Screening crystals that contain hafnium for a target Fermi velocity

Out of 9 crystals that contain hafnium, I wanted one whose Fermi velocity came to 4.93 ×10⁵ m/s within 0.20 ×10⁵ m/s. I ran HSE06 calculations in the unnamed plane-wave code, one candidate after another.

For each candidate, the volume per atom from earlier calculations is shown in the table.

```
candidate         volume per atom (Å³)
Hf2C (CdI2 type)                16.564
HfTiCN (R3m)                    10.868
ZrHfCN (R3m)                    12.220
Hf2TiN (Cmmm)                   16.423
HfTi2N (Cmmm)                   14.756
Hf2NbN (Cmmm)                   16.395
Hf2InC (R3m)                    17.662
Hf2AlC (R-3m)                   16.608
HfTaC2 (R-3m)                   11.665
```

Among crystals that contain hafnium, earlier results showed volume per atom and Fermi velocity mostly moving in opposite directions: a larger volume per atom usually meant a lower Fermi velocity. This guided the choice.

First I calculated Hf2C. Its Fermi velocity was 4.29 ×10⁵ m/s.

Too low, so I moved to a smaller volume per atom and tried Hf2TiN, whose volume per atom is 16.423 Å³. The result was 4.44 ×10⁵ m/s.

Since the value was too low, I went for Hf2NbN, with a smaller volume per atom of 16.395 Å³. It came out at 4.81 ×10⁵ m/s.

Since that was close enough to 4.93 ×10⁵ m/s, this crystal was the one sought.